# Target lattice parameter c for ScAlP2 (P3m1): search over pressure

The pressure is sought at which ScAlP2 (P3m1) has a lattice parameter c of 6.5223 Å, to within 0.0050 Å. The lattice parameter c is calculated with LDA using CP2K. Calculations are available only at the following settings: 0, 1, 2 and 4 GPa.

Run 1 is made at 0 GPa and gives 6.5683 Å. It is known that pressure usually shortens the lattice parameters. As the value was too high, the search moved to 2 GPa, and the result was 6.5207 Å. This is within the tolerance, and the search was stopped after two runs.